### Determination of the pressure at which ZnS (zinc blende) attains a target phonon-limited hole mobility at 300 K

The question addressed was at which pressure the phonon-limited hole mobility at 300 K of ZnS (zinc blende) attains 55.4 cm²/(V s), within 1.0 cm²/(V s). It was answered by PBEsol calculations performed with Quantum ESPRESSO. Mobilities combine HSE06 bands (VASP) with GGA electron–phonon couplings (Quantum ESPRESSO). Calculations can be performed only at the following settings: 0, 3, 6, 9 and 12 GPa.

The search was started at 0 GPa. The result was 47.6 cm²/(V s).

A value below the target was obtained in the first run, which used a setting at one end of the range. The search is therefore continued on the one remaining side, with 3 GPa. The result is 55.5 cm²/(V s). The target of 55.4 cm²/(V s) is thus met within the tolerance, and the search is ended after two runs.